### Searching point defects in crystals that contain chlorine for a wanted substitution energy

Among 9 point defects in crystals that contain chlorine, we look for a substitution energy of 4.88 eV. A deviation of up to 0.20 eV is accepted. Candidates are calculated one by one with PBE+D3(BJ), using the unnamed plane-wave code.

We already know the change in volume per atom of every candidate from earlier calculations. Here they are.

| candidate | crystal structure | defect | change in volume (%) |
|---|---|---|---|
| HfTiCl8 | P2 | V-doped, cell of 40 atoms | -0.466 |
| CaCl2 | R-3m | S-doped, cell of 48 atoms | -1.710 |
| Cd2BrCl3 | P3m1 | Se-doped, cell of 24 atoms | -0.365 |
| MgZnCl4 | C2/m | Bi-doped, +1.6% biaxial strain in the (100) plane, cell of 36 atoms | 1.310 |
| Zr2TiSnN4Cl4 | Fmm2 | Sb-doped, cell of 36 atoms | 0.626 |
| SbI3Cl8 | P-1 | O-doped, cell of 36 atoms | -1.469 |
| CdCl2 | P-4m2 | Cu-doped, cell of 24 atoms | -2.218 |
| Ti2BrN2Cl | Pmm2 | S-doped, cell of 24 atoms | -0.924 |
| ZrPCl | P3m1 | O-doped, +2.4% biaxial strain in the (0001) plane, cell of 27 atoms | -0.873 |

Among point defects in crystals that contain chlorine, earlier results link change in volume per atom and substitution energy: those with a larger change in volume per atom mostly have a higher substitution energy. This helps us pick.

We calculate Cu-doped CdCl2 first. It gives 2.24 eV.

Too low. We move to a larger change in volume per atom and pick V-doped HfTiCl8, whose change in volume per atom is -0.466 %. This gives 2.36 eV.

Below the target. Next candidate: Bi-doped MgZnCl4, with a larger change in volume per atom of 1.310 %. Result: 4.89 eV.

So the search ends with this crystal, close enough to 4.88 eV.